## A search of crystals that contain lithium for a given electronic permittivity

The question to be answered is which of 13 crystals that contain lithium has an electronic permittivity of 8.047, within 0.200. The electronic permittivity is calculated for one candidate at a time with r2SCAN in the unnamed plane-wave code. The table below lists the band gap of the candidates, taken from earlier calculations.

| candidate | band gap (eV) |
|---|---|
| Li2HfF6 (P-31m) | 8.302 |
| Li2PbF6 (P321) | 4.138 |
| Li9SbAs2 (Immm) | 1.366 |
| Li2SiF6 (P321) | 9.581 |
| Li2SnF6 (P321) | 6.444 |
| Li3As (Fm-3m) | 1.629 |
| LiGaO2 (R3m) | 1.438 |
| LiTaO3 (R3c) | 4.356 |
| LiNbO3 (R3c) | 4.002 |
| LiAlO2 (R3m) | 2.796 |
| Li3AlGa2O6 (Cm) | 1.768 |
| Li3Al2GaO6 (Cm) | 2.168 |
| Li2GeF6 (P321) | 7.547 |

Earlier results for crystals that contain lithium show that those with a larger band gap mostly have a lower electronic permittivity. This is used to guide the choice of the next candidate.

For LiTaO3, taken first, the electronic permittivity comes out as 4.628. Since the result falls short of the target, the next candidate should have a smaller band gap. LiGaO2 is chosen (1.438 eV), and 3.380 is obtained. For LiGaO2, the value departs from the target instead of approaching it, which shows that the band gap is not the only factor. The search goes on. A value below the target calls for a crystal with a smaller band gap. The choice falls on Li9SbAs2 (1.366 eV), which yields 7.928. Since the target of 8.047 is met within the tolerance, this crystal is taken as the answer.